### Selecting from crystals of space group Cm by transverse speed of sound

The question was which of 11 crystals of space group Cm had a transverse speed of sound of 2.42 km/s, within 0.10 km/s. The transverse speed of sound was calculated for one candidate at a time with PET-OMAD-S in UPET 0.3.1.

The table below lists the volume per atom of the candidates, as obtained in earlier calculations.

| candidate | volume per atom (Å³) |
|---|---|
| Ge7Sn3C2 | 21.15 |
| Mg6Sb3As | 24.53 |
| Al2InBi2As | 30.29 |
| Ti3Mo3C5 | 10.82 |
| Zr2HfN3 | 11.60 |
| Ge11C3 | 17.45 |
| Si2Sn | 24.35 |
| Si3Ge3SnC | 19.31 |
| AlGaIn4As5P | 25.87 |
| Si2Ge3SnC6 | 12.00 |
| ScAl2In3N6 | 13.50 |

Earlier results for crystals of space group Cm showed that those with a larger volume per atom mostly had a lower transverse speed of sound, and this guided the choice of candidates. For the first candidate, ScAl2In3N6, the calculation gave a transverse speed of sound of 3.36 km/s. To bring the value down, the search moved to a larger volume per atom: Si3Ge3SnC, with 19.31 Å³, gave 3.30 km/s. As the result lay above the target, AlGaIn4As5P was taken next for its larger volume per atom of 25.87 Å³, and it gave 2.37 km/s. It was thus the crystal the search had aimed at, and no further candidates were examined.